This search goes through 9 crystals that contain lanthanum to find one whose volume per atom is 14.743 Å³, within 0.500 Å³. Candidates are run one at a time with PET-MAD-S 1.6 in UPET 0.3.1.

Each candidate's mean atomic mass is known in advance. The values are:

```
candidate             mean atomic mass (u)
LaCd4 (I4/mmm)                      117.71
La2SeO2 (P-3m1)                      77.76
LaCu2Sn2 (P4/nmm)                   100.68
LaTaO4 (P-4m2)                       63.98
LaCu2Ge2 (I4/mmm)                    82.25
LaYPt4Si4 (P4mm)                    112.05
LaYScAlO6 (R3)                       39.57
La3Sc3In2C2 (P-4m2)                  80.53
LaTiNO2 (I2_12_12_1)                 46.56
```

Earlier results for crystals that contain lanthanum show that those with a higher mean atomic mass mostly have a larger volume per atom. This guides which candidate to try next.

First up is LaYScAlO6, with a result of 11.755 Å³. Too low, so we choose a higher mean atomic mass. The next candidate is LaTaO4 (63.98 u), which gives 12.436 Å³. Since the value is too low, we pick La3Sc3In2C2, whose mean atomic mass is higher at 80.53 u. The calculation gives 23.784 Å³. The result is above the target. We move to a crystal with a lower mean atomic mass, La2SeO2 at 77.76 u, and obtain 20.628 Å³. After four runs, the workflow stops without finding a suitable crystal. The earlier results and the search rule point to a mean atomic mass between 63.98 u and 77.76 u. No candidate left to try lies in that interval, and the nearest value we obtained was 12.436 Å³, for LaTaO4.